I looked for the biaxial strain in the (001) plane at which GaAs (zinc blende) has a mean nearest-neighbour distance of 2.4642 Å, allowing 0.0020 Å either way, and used PBEsol in Quantum ESPRESSO 7.5 for every run. The available settings are 0, +1.5, +3 and +4.5 %. No runs are possible between or beyond these values.

The search began at 0 %, with a result of 2.4514 Å. The value so far is too low. Since stretching a crystal usually moves its atoms apart, I moved to +3 %, which gave 2.4795 Å. A linear estimate from the last two runs points to about +1.4 %. I used +1.5 %, the closest available setting, and it gave 2.4652 Å. Since this lies within the tolerance, no further runs were needed. The search took three runs in total.

All runs mentioned so far are listed below in the order in which they were run.

| strain (%) | mean nearest-neighbour distance (Å) |
|---|---|
| 0 | 2.4514 |
| 3 | 2.4795 |
| 1.5 | 2.4652 |